At which share of Sn replaced by Ti does the mean nearest-neighbour distance of SnO2 (rutile) come to 2.00 Å, within 0.01 Å? This is determined here by calculations with rigid-ion Morse, carried out in LAMMPS. Runs can be performed at 0, 25, 50, 75 and 100 %, and at no settings in between.

A first calculation at 100 % returns 1.96 Å.
The opening run sat at one end of the available settings, and the value it produced was too low. The remaining candidates all lie on one side, so 50 % comes next. Its result is 1.98 Å.
The last step brought the value closer but not far enough, so 0 % is tried next, with a result of 2.04 Å.
A linear estimate from the last two results places the target near 33 %, so the next run is at 25 %, the closest available setting. It yields 2.00 Å.
That value is close enough to the target of 2.00 Å, and no further runs are needed.